Screening crystals of four elements for a given band gap

To find which of 14 crystals of four elements has a band gap of 2.266 eV within 0.100 eV, we run r2SCAN+D3(BJ)-ATM calculations in the unnamed code, one candidate at a time.

Each candidate's formation energy has been calculated before, and the values are gathered here.

```json
[
  {"candidate": "Zn2Hg2Te3S (Pmm2)", "formation energy (eV/atom)": -0.389},
  {"candidate": "YScGa6N8 (C2/m)", "formation energy (eV/atom)": -0.607},
  {"candidate": "Al5GaIn2As8 (I-4m2)", "formation energy (eV/atom)": -0.517},
  {"candidate": "Sc2CdSnO6 (P-6m2)", "formation energy (eV/atom)": -2.471},
  {"candidate": "BaCaHf2O6 (I-42m)", "formation energy (eV/atom)": -3.644},
  {"candidate": "MgCdSn2P4 (I-4)", "formation energy (eV/atom)": -0.292},
  {"candidate": "K3Ta2NbS9 (P4/mmm)", "formation energy (eV/atom)": -1.247},
  {"candidate": "Li2GaInO4 (C2/m)", "formation energy (eV/atom)": -2.069},
  {"candidate": "Al2InP2N (P3m1)", "formation energy (eV/atom)": -0.381},
  {"candidate": "ZrHfSn2S8 (Pm)", "formation energy (eV/atom)": -1.208},
  {"candidate": "YV2GaO8 (I-4)", "formation energy (eV/atom)": -2.678},
  {"candidate": "GaBPN (P3m1)", "formation energy (eV/atom)": -0.527},
  {"candidate": "Ba2TaBiO6 (C2/m)", "formation energy (eV/atom)": -2.808},
  {"candidate": "Ba2TaBiO6 (R-3)", "formation energy (eV/atom)": -2.808}
]
```

Looking at earlier results for crystals of four elements, a higher formation energy usually comes with a smaller band gap. The search makes use of this. We begin with Ba2TaBiO6 (C2/m), whose band gap comes out as 2.818 eV. Too high, so a higher formation energy is called for. The next choice is Sc2CdSnO6, at −2.471 eV/atom, and it yields 0.000 eV. A straight line through the last two results puts the target at a formation energy of about −2.742 eV/atom. Of the remaining candidates, YV2GaO8 (−2.678 eV/atom) comes closest, and it gives 2.266 eV. That makes it the crystal the search was after, and it ends after three runs.